Which of the crystals that contain indium reaches the wanted effective hole mass?

Our aim is a crystal with an effective hole mass of 0.09 mₑ, within 0.02 mₑ, among 9 crystals that contain indium. We calculate candidates one after the other with WC in GPAW 26.7.0. We relax the crystal structures with PBE before these calculations.

Earlier calculations provide the minimum direct gap of each candidate, listed below.

| candidate | minimum direct gap (eV) |
|---|---|
| AlGa3In2N6 (Cm) | 0.96 |
| YGa2InN4 (Cm) | 0.76 |
| Al2GaInS6 (R3) | 1.48 |
| Ga2InAsP2 (I-4m2) | 0.45 |
| Ga3In2P5 (Imm2) | 0.81 |
| Sc3InO6 (Cm) | 3.43 |
| Ga4InP5 (Imm2) | 1.12 |
| Al2Ga3InP6 (Pm) | 1.45 |
| Al2Ga3InN6 (Cm) | 1.66 |

For crystals that contain indium, earlier results show that the effective hole mass mostly rises with the minimum direct gap, with a larger minimum direct gap giving a larger effective hole mass. This steers the search.

1. For AlGa3In2N6, the first candidate, we get 0.33 mₑ.
2. The last value lies above the target, so the next candidate needs a smaller minimum direct gap. We choose YGa2InN4 (0.76 eV), which gives 0.58 mₑ.
3. This time the rule of thumb fails: YGa2InN4 moves the result away from the target. We keep in mind that minimum direct gap is not all that counts and go on. We are above the target and move to a smaller minimum direct gap: Ga2InAsP2, at 0.45 eV, yields 0.09 mₑ.

This crystal meets the criterion, and the search closes.